The aim is to find the strain along [0001] under uniaxial stress at which SnC (P6_3mc) has a band gap of 1.38 eV, to within 0.01 eV. Each trial setting is calculated with PBE using CP2K. Runs are available at -1.2, 0, +1.2 and +2.4 % and at no other settings.

The first run, at +2.4 %, gives 1.08 eV. With the starting setting at the edge of what is available and its result below the target, the search can only proceed in one direction. It moves to +1.2 %, where the calculation returns 1.21 eV. Drawing a straight line through the last two points puts the target near -0.4 %. We run the closest available setting, 0 %, and obtain 1.33 eV. The change was in the right direction but too small. Going further, to -1.2 %, gives 1.37 eV. This is within the tolerance, so the search is complete.